The question is at which thickness of a film with (001) faces the maximum atomic spin moment of CoPt (Pmma) reaches 1.965 μB, within 0.004 μB. I approached it with PBEsol calculations in GPAW 26.7.0. The available settings are limited to 4.6, 9.1, 13.7 and 18.2 Å, so the answer has to be taken from among these.

At 13.7 Å, the calculation gives 1.953 μB.

Too low, but with only one run the direction is unknown. A run at 18.2 Å gave 1.951 μB.

This took the value further from the target. A run on the other side, at 9.1 Å, gave 1.967 μB.

This meets the target within the tolerance. The search is complete after three runs.